**A survey of films with (10-10) faces for a target surface energy**

Which of 8 films with (10-10) faces attains a surface energy of 0.970 J/m², within a tolerance of 0.040 J/m²? Candidates are calculated in turn, at the HSE06 level in the unnamed plane-wave code.

Previous calculations provide the mean nearest-neighbour distance for all of the candidates. These values are given below.

```
candidate,crystal structure,film,mean nearest-neighbour distance (Å)
K2Ge2Pb2O7(10-10),P-3,15.0 Å,1.963
AlAgO2(10-10),P6_3/mmc,7.5 Å,1.928
In2S3(10-10),R-3c,5.7 Å,2.420
ZrGe2O6(10-10),P-31m,12.7 Å,1.856
Mg3N2(10-10),P6_3/mmc,6.0 Å,2.026
SrNiO3(10-10),P6_3mc,18.5 Å,1.991
CsIBr2(10-10),R-3m,14.8 Å,2.961
AlCuO2(10-10),P6_3/mmc,9.9 Å,1.851
```

The choice is guided by earlier results for films with (10-10) faces, in which the surface energy is mostly lower where the mean nearest-neighbour distance is larger.

1. Starting with SrNiO3(10-10), one obtains a surface energy of 0.626 J/m².
2. Being too low, the result points towards a smaller mean nearest-neighbour distance. The choice falls on AlCuO2(10-10) (1.851 Å), which gives 0.959 J/m².

This is the crystal that was looked for, and no further candidates need be examined.